The task is to find the shear strain between [001] and [110] at which BaTiO3 (cubic perovskite) has a band gap of 1.69 eV, within 0.01 eV. For this, calculations are made with PBE in VASP. Calculations can be run only at the following settings: 0, +1.2, +2.4 and +3.6 %.

The first run is made at 0 %, and a value of 1.76 eV is obtained.

The search was started at an extreme setting, and the result came out too high. Only one direction is left open. With +2.4 %, the next run yields 1.69 eV.

The required accuracy has been reached, and the search is finished with two runs.